Searching crystals of space group P6_3/mmc for a given maximum zone-centre phonon frequency without LO shift

The question here is which of 13 crystals of space group P6_3/mmc reaches a maximum zone-centre phonon frequency without LO shift of 228 cm⁻¹, within 20 cm⁻¹. Candidates are calculated one after the other with SevenNet-0, using SevenNet.

The table below lists the mean nearest-neighbour distance of each candidate, taken from earlier calculations.

```json
[
  {"candidate": "KGaO2", "mean nearest-neighbour distance (Å)": 2.164},
  {"candidate": "Zr2TiC", "mean nearest-neighbour distance (Å)": 2.492},
  {"candidate": "MgO", "mean nearest-neighbour distance (Å)": 2.033},
  {"candidate": "MnNi2Sb", "mean nearest-neighbour distance (Å)": 2.528},
  {"candidate": "TaB2", "mean nearest-neighbour distance (Å)": 1.951},
  {"candidate": "TiHI", "mean nearest-neighbour distance (Å)": 2.097},
  {"candidate": "Na3P", "mean nearest-neighbour distance (Å)": 2.909},
  {"candidate": "YInCd2O5", "mean nearest-neighbour distance (Å)": 2.202},
  {"candidate": "AlAuSe2", "mean nearest-neighbour distance (Å)": 2.477},
  {"candidate": "ScInSe3", "mean nearest-neighbour distance (Å)": 2.685},
  {"candidate": "VMo2N3", "mean nearest-neighbour distance (Å)": 2.136},
  {"candidate": "GaBiO3", "mean nearest-neighbour distance (Å)": 2.046},
  {"candidate": "TiMo2N", "mean nearest-neighbour distance (Å)": 2.296}
]
```

Within crystals of space group P6_3/mmc, previous results show an opposite trend between the two properties: as the mean nearest-neighbour distance increases, the maximum zone-centre phonon frequency without LO shift mostly decreases. The next candidate is chosen with this in mind. For the first candidate, Zr2TiC, the calculation gives 536 cm⁻¹. The last result is too high, so a crystal with a larger mean nearest-neighbour distance is next: ScInSe3, whose mean nearest-neighbour distance is 2.685 Å. It gives 255 cm⁻¹. To bring the result down, the search picks a crystal with a larger mean nearest-neighbour distance: Na3P (2.909 Å). It gives 230 cm⁻¹. This crystal meets the target of 228 cm⁻¹, which ends the search.